Calculations with rigid-ion Morse in LAMMPS 22 Jul 2025 are used to find the pressure at which ZrO2 (fluorite) attains a volume per atom of 10.80 Å³, to within 0.01 Å³. Runs can be carried out at 0, 1.5, 3 and 6 GPa, and at no other setting.

The first run, at 0 GPa, gives 11.01 Å³.

The value obtained so far is too high. Since pressure lowers the volume per atom, the next run uses 1.5 GPa, which gives 10.95 Å³.

The last two runs, joined by a straight line, point to roughly 5.2 GPa. At 6 GPa, the closest setting that can be used, the result is 10.80 Å³.

This value lies within the tolerance of the target, so the search stops here.